Crystals that contain rhodium screened by volume per atom

The question is which of 12 crystals that contain rhodium reaches a volume per atom of 19.6 Å³ to within 0.2 Å³. Candidates are calculated one after another with vdW-DF-cx in SIESTA 5.4.2.

The mean atomic mass of each candidate is already known and is listed below.

```
candidate,structure,mean atomic mass (u)
Li2GaRh,F-43m,46.6
NbRhGe,half-Heusler,89.5
SrRh2P2,I4/mmm,71.1
NbRhPb,half-Heusler,134.3
RhIr,P4/mmm,147.6
NaTl2RhF6,Fm-3m,64.9
NbRhSn,half-Heusler,104.8
K2NaRhF6,Fm-3m,31.8
NbRhSi,half-Heusler,74.6
LiIn2Rh,Heusler,84.9
CuRhO2,R-3m,49.6
Rh2P,antifluorite,78.9
```

Earlier work on crystals that contain rhodium shows that a higher mean atomic mass is mostly found together with a larger volume per atom, and this is used to direct the search. The first candidate is K2NaRhF6, and its volume per atom comes out at 14.8 Å³. Below target. Next: NbRhGe, higher mean atomic mass (89.5 u). Result: 17.5 Å³. A straight line through the last two results puts the target at a mean atomic mass of about 134.4 u. Of the remaining candidates, NbRhPb (134.3 u) comes nearest, and it gives 20.3 Å³. The result exceeds the target. The next candidate therefore has a lower mean atomic mass: NbRhSn (104.8 u), which gives 19.5 Å³. The crystal sought has thus been found, and the search is complete.